Using GPAW with LDA, we determine the pressure at which the lattice parameter a of CuPd (CsCl type) comes to 2.90 Å, allowing a tolerance of 0.01 Å. Runs are limited to 0, 4, 8, 12 and 16 GPa, and no intermediate settings are available.

Starting at 0 GPa, we obtain 2.93 Å. So far the value is too high. It is known that pressure usually shortens the lattice parameters. The search therefore moves to 8 GPa, which gives 2.90 Å. This agrees with the target of 2.90 Å within the tolerance, and the search ends after two runs.